My question here is simple: what strain along [110] under uniaxial stress brings the uniaxial stress of Al (fcc) to −0.78 GPa, give or take 0.10 GPa? To find out, I ran PBEsol calculations in the unnamed code. Only the following settings could be computed: -1, -0.5, +0.5 and +1 %.

At +0.5 %, the result is 0.74 GPa. So far the value was too high. It is well established that more stretching needs more tensile stress, so the next setting to try was −0.5 %, and it gave −0.77 GPa. Since this is within the tolerance, there was no need for another run.